A target transverse speed of sound among crystals of space group I-4m2 that contain sulfur

We searched 9 crystals of space group I-4m2 that contain sulfur for a transverse speed of sound of 2.756 km/s (tolerance 0.020 km/s), calculating one candidate after another with PET-MAD-S 1.6 in UPET.

The candidates with their known mean atomic mass:

```
candidate,mean atomic mass (u)
Mg5TeS4,38
Ga2CuAsS2,57
Ga2CuSbS2,65
Mg3Hg2S5,63
Zn5Se4S,67
Ga2CuPS2,50
Zn3Cd2SeS4,63
Zn5TeSe2S2,68
Mg2Zn3SeS4,45
```

The choice is guided by earlier results for crystals of space group I-4m2 that contain sulfur: in these, a higher mean atomic mass usually comes with a lower transverse speed of sound.

Starting with Mg3Hg2S5, we obtain 2.010 km/s.

Since the value falls short, we chose Mg5TeS4, with a lower mean atomic mass of 38 u, and obtained 2.822 km/s.

Too high. A higher mean atomic mass should help, so Mg2Zn3SeS4 (45 u) comes next, giving 2.757 km/s.

That identifies the crystal sought, and no further candidates are needed.